### Search among crystals of space group P-43m for a given effective electron mass

Which of the 14 crystals of space group P-43m has an effective electron mass of 0.407 mₑ, within 0.010 mₑ, is found by calculating candidates in turn with PBEsol in VASP.

From earlier calculations, the minimum direct gap of every candidate is known. The values are:

```
candidate  minimum direct gap (eV)
Cu4I3Cl                       0.90
K4SnS4                        1.96
Al4SbP3                       0.43
Sn3As4                        0.67
Al4SbAs3                      0.63
Na3CaYSe4                     2.67
Rb4ZrSe4                      2.64
Zn4TeSe3                      0.99
Zn3CdS4                       1.72
Sc3GaN4                       1.95
Rb4GeS4                       2.22
Si3Ge5                        0.44
NbCu3Se4                      1.79
Na2Cd3Te4                     0.90
```

Earlier results for crystals of space group P-43m show that those with a larger minimum direct gap mostly have a larger effective electron mass. This guides the choice of the next candidate.

First candidate: Al4SbP3, with 0.227 mₑ. Too low, so a larger minimum direct gap is chosen: Zn4TeSe3, at 0.99 eV. Result: 0.088 mₑ. For Zn4TeSe3, the value moved away from the target. This shows that the minimum direct gap is not the only factor. We continue. Since the value is below the target, we move to a larger minimum direct gap and take Sc3GaN4, whose minimum direct gap is 1.95 eV. The result is 0.360 mₑ. A line through the last two points meets the target at a minimum direct gap of about 2.12 eV. Rb4GeS4, with 2.22 eV, lies closest and yields 0.413 mₑ. This is the crystal that was looked for. The search took four runs.